# Finding the strain along [0001] under uniaxial stress that gives MgPbSeS (R3m) a chosen minimum direct gap

Our task is to find the strain along [0001] under uniaxial stress that brings the minimum direct gap of MgPbSeS (R3m) to 1.764 eV, within 0.020 eV. Each trial is a calculation with HSE06@PBE, run in GPAW. The atomic positions and cell shapes had already been relaxed with PBEsol. The present calculations start from those structures. The available settings are limited to -2.4, -1.2, 0, +1.2 and +2.4 %. Other settings cannot be computed.

A first calculation at −1.2 % gives 1.602 eV. That is too low. One run does not show which way to go, so a second run follows at −2.4 %. It gives 1.522 eV.

Following the straight line through the last two runs leads to about +1.2 %. So the next run is at +1.2 %, which yields 1.767 eV. That value is near enough to the target, so we stop after three runs.